The task is to bring the lattice parameter c of Cu2ZnSnS4 (I-4) to 11.34 Å, within 0.03 Å, by changing the share of S replaced by Se. Each run is a PBEsol calculation in VASP. We can only run the calculation at 0, 25, 50, 75 and 100 %. No other settings are available.

The first run, at 75 %, gives 11.18 Å. This is too low. One run does not show which way to go, so we try 100 %. It gives 11.33 Å. The result lies within the tolerance of the target value. We stop.